Minimum direct gap of Nb2Hg2O7 (Fd-3m) as a function of biaxial strain in the (001) plane

Calculations with HSE06+D3(BJ)-ATM in the unnamed plane-wave code are used to find the biaxial strain in the (001) plane at which Nb2Hg2O7 (Fd-3m) has a minimum direct gap of 2.632 eV, within 0.006 eV. Structural relaxation had been carried out separately, with PBEsol, prior to these calculations. The available settings are limited to -0.5, 0, +0.5 and +1 %.

The initial calculation is performed at 0 % and yields 2.687 eV. This is too high, and one run does not show which way to go, so a second run is made at -0.5 %. It gives 2.707 eV. A straight-line estimate through the last two points gives about +1.37 %. The nearest available setting is +1 %, and it yields 2.580 eV. A straight line through the last two runs reaches the target at about +0.39 %. The nearest available setting, +0.5 %, gives 2.634 eV. The target of 2.632 eV is thereby met within the tolerance. No further runs are needed.

All runs are reported below in the sequence in which they were performed.

| strain (%) | minimum direct gap (eV) |
|---|---|
| 0 | 2.687 |
| -0.5 | 2.707 |
| 1 | 2.580 |
| 0.5 | 2.634 |